## Finding the share of S replaced by Se that gives Mg2GaAgS4 (Pmn2_1) the lattice parameter c I want

The question is at which share of S replaced by Se the lattice parameter c of Mg2GaAgS4 (Pmn2_1) reaches 6.727 Å, within 0.020 Å, and PBEsol calculations in VASP 6.6.1 are used to find it. Keep in mind that the available settings are limited to 0, 37.5, 50, 87.5 and 100 %.

The first run, at 0 %, gives 6.456 Å.
The first run used the setting at the very end of the range, and its result was too low, so the search continued with the settings on the only side left, beginning with 37.5 %. It gave 6.562 Å.
A linear estimate from the last two results points to roughly 96 %. Running at 100 %, the nearest setting to that, gives 6.793 Å.
A straight line through the last two runs reaches the target at about 82 %. The nearest available setting is 87.5 %, which gives 6.733 Å.
The result is within the tolerance, which ends the search after four runs.